Biaxial strain in the (001) plane as a handle on the volume per atom of MnCoNi3Pd3 (P-4m2)

Let's find, for MnCoNi3Pd3 (P-4m2), the biaxial strain in the (001) plane at which the volume per atom is 13.05 Å³, allowing 0.01 Å³ either way. The calculations are done with PET-OMat-S in UPET. Here the choice is fixed in advance: a run is possible at -0.5, 0, +0.5 and +1 % and at no other setting.

We start at -0.5 % and get 12.88 Å³. We are too low at this point. The physics helps here: stretching a crystal usually gives it more volume. So we move to +0.5 %, and that gives 13.00 Å³. Put a straight line through the last two results and it crosses the target around +0.92 %. The closest setting on offer is +1 %, which gives 13.05 Å³. That is within the tolerance, so we stop.